Searching among crystals of four elements for a given minimum direct gap

Among 14 crystals of four elements, we look for one whose minimum direct gap comes to 1.08 eV, allowing 0.20 eV. The minimum direct gap is obtained with PBEsol in GPAW 26.7.0, candidate by candidate. Values of the mean nearest-neighbour distance, known from earlier calculations, are available for all candidates and are gathered below.

| candidate | mean nearest-neighbour distance (Å) |
|---|---|
| Li3TaTe2Se2 (Cmm2) | 2.520 |
| ZnCd2Te2S (P3m1) | 2.579 |
| BaTi2SnO6 (Imm2) | 1.989 |
| Zr2Co2SbAs (R3m) | 2.500 |
| KAl2TlF8 (Cmmm) | 1.987 |
| KLiCdTe2 (I-4m2) | 3.015 |
| Na3AlGeSe (Ima2) | 2.746 |
| Sr2CaWO6 (Fm-3m) | 2.143 |
| YScNb2O8 (P2) | 1.943 |
| CsRbHfF6 (P3m1) | 2.227 |
| YSc2In3N6 (C2/m) | 2.265 |
| Tl2SnPbI6 (P4/mmm) | 3.299 |
| CsNaGeH6 (F-43m) | 1.916 |
| Ca2ZrHfO6 (P4/mmm) | 2.212 |

Among crystals of four elements, a larger mean nearest-neighbour distance has mostly gone together with a smaller minimum direct gap in earlier results, and the search makes use of this.

For Na3AlGeSe, the first candidate, the calculation gives 0.69 eV. Below the target as it is, this result calls for a crystal with a smaller mean nearest-neighbour distance. The choice falls on ZnCd2Te2S, with 2.579 Å, which gives 0.23 eV. Against expectation, the calculation for ZnCd2Te2S leads away from the target. Since the mean nearest-neighbour distance does not account for everything, more candidates have to be tried. With the last value too low, Zr2Co2SbAs is taken next, as its mean nearest-neighbour distance (2.500 Å) is smaller. The calculation yields 1.11 eV. Here the target of 1.08 eV is met, and the crystal in question has been found after three runs.